**Setting the density of CaGa2 (P6_3/mmc) by adjusting the pressure**

This page records a search for the pressure at which the density of CaGa2 (P6_3/mmc) comes to 4.645 g/cm³, with a tolerance of 0.009 g/cm³. All runs use PBE in SIESTA. Only the settings 0, 0.5, 1 and 2 GPa are available for runs.

At 0 GPa, the first value obtained is 4.591 g/cm³. The value so far is too low. Since pressure raises the density, the next run moves to 0.5 GPa, which gives 4.643 g/cm³. The result lies within the tolerance, which ends the search after two runs.